## Selecting from crystals that contain indium by mean nearest-neighbour distance

We search 12 crystals that contain indium for a mean nearest-neighbour distance of 2.467 Å, within 0.020 Å, calculating one candidate at a time with GFN1-xTB in tblite 0.8.0. What we know beforehand is the mean atomic mass of every candidate, listed here:

| candidate | structure | mean atomic mass (u) |
|---|---|---|
| ScIn5N6 | Cm | 58.6 |
| GaInP2 | P-4m2 | 61.6 |
| AlGa3In2As3P3 | P1 | 65.3 |
| Ga2In5As6P | R3m | 85.3 |
| Ga2InBAs4 | P3m1 | 70.6 |
| Al2In3As5 | R3m | 77.3 |
| AlGaInP3 | Cm | 50.7 |
| In4SbAs2P | I-4 | 95.2 |
| AlGaInP3 | Cc | 50.7 |
| Al3GaIn2P6 | P31m | 47.2 |
| In4AsP3 | I-42m | 78.4 |
| Ga2InBN4 | P3m1 | 40.1 |

For crystals that contain indium, earlier results indicate that the mean atomic mass and the mean nearest-neighbour distance mostly rise together, with a higher mean atomic mass going with a larger mean nearest-neighbour distance. We let this guide the search.

Beginning with Al3GaIn2P6, we find a mean nearest-neighbour distance of 2.427 Å. As this falls short, the next choice is AlGaInP3 (Cm), whose mean atomic mass of 50.7 u is higher, and its result is 2.411 Å. The result for AlGaInP3 (Cm) does not follow the expected trend and lies further from the target. So the mean atomic mass is not all that counts, and the search goes on. Since the result is below the target, we turn to a crystal with a higher mean atomic mass, namely GaInP2 (61.6 u). It gives 2.462 Å. This is the crystal we were looking for, so the search ends here after three runs.